**Finding a target maximum zone-centre phonon frequency without LO shift among crystals of four elements**

The task is to find, among 9 crystals of four elements, a crystal with a maximum zone-centre phonon frequency without LO shift of 179.8 cm⁻¹, within 20.0 cm⁻¹. Candidates are calculated one after another with PET-OMat-S in UPET 0.3.1. The table below lists the bulk modulus of every candidate, taken from earlier calculations.

\begin{tabular}{lr}
\hline
candidate & bulk modulus (GPa) \\
\hline
Ti2Mo2CN3 (P3m1) & 285 \\
TaNbSiC (R3m) & 186 \\
Al3GaSb2As2 (P-4m2) & 56 \\
ZnCd2Te2Se (Imm2) & 40 \\
TaCoIrRu (Pmmm) & 265 \\
Al5Ga3As5N3 (Cm) & 76 \\
Zn2HgTe2Se (P3m1) & 41 \\
MgZnCd2Se4 (Cm) & 46 \\
GaIn2Sb2As (Pmn2\_1) & 43 \\
\hline
\end{tabular}

Earlier results for crystals of four elements show that those with a higher bulk modulus mostly have a higher maximum zone-centre phonon frequency without LO shift. This guides the choice of the next candidate.

For MgZnCd2Se4, taken first, the result is 272.9 cm⁻¹. The result exceeds the target. The next candidate therefore has a lower bulk modulus: ZnCd2Te2Se (40 GPa), which gives 176.1 cm⁻¹. This crystal is therefore the one that was sought, and the search ends here.